This memo records a search for the share of S replaced by Se at which Ta3S4 (C2/m) reaches a formation energy of −0.7008 eV/atom, give or take 0.0200 eV/atom. All runs use PBE in the unnamed plane-wave code. Only the following settings can be run: 0, 25, 50, 75 and 100 %.

Starting point: 100 %, with a result of −0.6407 eV/atom. The first run was at the end of the setting range, and its value was too high. With only one direction left, I moved to 50 %, which gave −0.7789 eV/atom. A straight line through the last two runs reaches the target at about 78 %. The nearest available setting is 75 %, which gives −0.6915 eV/atom. The result is within tolerance of the target, so no further runs are needed. Total: three runs.